Goal: among 12 crystals that contain hafnium, find one whose band gap is 0.561 eV, allowing 0.040 eV either way. We run RPBE in GPAW for one candidate at a time. We relaxed the structures with PBE+D3(BJ) first and then ran the calculations on them. Here are the candidates with their known mean atomic mass:

| candidate | structure | mean atomic mass (u) |
|---|---|---|
| HfTiS4 | P-3m1 | 59 |
| HfS2 | CdI2 type | 81 |
| HfSeS | C2/m | 97 |
| HfSnSe3S | P3m1 | 94 |
| HfSnS4 | P-3m1 | 71 |
| ZrHfS4 | P-3m1 | 66 |
| HfO2 | CdI2 type | 70 |
| HfSnSe4 | P2/m | 102 |
| HfTeSe | P-3m1 | 128 |
| HfTe2 | CdI2 type | 145 |
| HfSnSe2S2 | Pm | 87 |
| HfPtTe2S2 | Pm | 115 |

In earlier results for crystals that contain hafnium, the crystals with a smaller band gap were mostly the ones with a higher mean atomic mass, so we use the mean atomic mass to guide the search. First up is HfPtTe2S2, with a band gap of 0.000 eV. That is too low. The next candidate, HfSeS, has a lower mean atomic mass (97 u) and gives 0.466 eV. Drawing a straight line through the last two points, the target should be near a mean atomic mass of 93 u. We take HfSnSe3S (94 u), the nearest one left, and get 0.557 eV. The result falls inside the tolerance, so this crystal is the one we were after.